The task is to find the biaxial strain in the (0001) plane at which GaIn3Te2Se2 (P3m1) has a minimum direct gap of 0.476 eV, to within 0.010 eV. Each run uses r2SCAN+rVV10 in VASP. All calculations start from structures that had been relaxed with PBE+D3(BJ). Runs can only be done at 0, +0.5, +1 and +1.5 %. Nothing in between is available.

Starting at 0 %, the calculation returns 0.572 eV.

With the first run at an extreme setting giving too high a value, there was only one way to go, and +0.5 % was run next, giving 0.479 eV.

This lies within the tolerance, and the search ends.